**The band gap across crystals that contain gallium and the search for a target value**

Which of 15 crystals that contain gallium has a band gap of 1.405 eV, within 0.100 eV? The band gap is calculated for one candidate at a time with HSE06@PBE in GPAW. The calculations start from structures that had been relaxed with PBEsol. As a guide, the known values of the mean atomic mass are listed below for each candidate.

| candidate | mean atomic mass (u) |
|---|---|
| Al2Ga2Sb3P (Amm2) | 73.7 |
| Al2Ga4SbP5 (Cm) | 50.8 |
| GaIn2P3 (Cm) | 65.4 |
| AlGa2SbP2 (Cm) | 58.4 |
| Al4GaIn3As2P6 (Pm) | 53.6 |
| GaB2PN2 (I-4m2) | 25.1 |
| Al2Ga3N5 (Cm) | 33.3 |
| Al4Ga3InAs2P6 (Pm) | 48.0 |
| Ga3AlAs4 (Amm2) | 67.0 |
| AlGa5Sb6 (P31m) | 92.2 |
| GaBr3 (R-3c) | 77.4 |
| GaN (zinc blende) | 41.9 |
| Na3LiGa4S8 (P-4) | 38.2 |
| Ga2TeS2 (I4_1md) | 66.2 |
| YAl3Ga2N6 (P3m1) | 32.8 |

Earlier results for crystals that contain gallium show a tendency for the band gap to be smaller when the mean atomic mass is higher. This is used to guide the selection.

Starting with Al2Ga2Sb3P, we obtain a band gap of 0.791 eV. Because this is too low, the search moves to GaIn2P3, a crystal with a lower mean atomic mass of 65.4 u. Its result is 1.582 eV. From the last two results, a linear estimate suggests a mean atomic mass of about 67.3 u. We therefore calculate Ga3AlAs4, whose mean atomic mass of 67.0 u is the closest left, and obtain 1.390 eV. This crystal is therefore the one that was sought, and the search ends after three runs.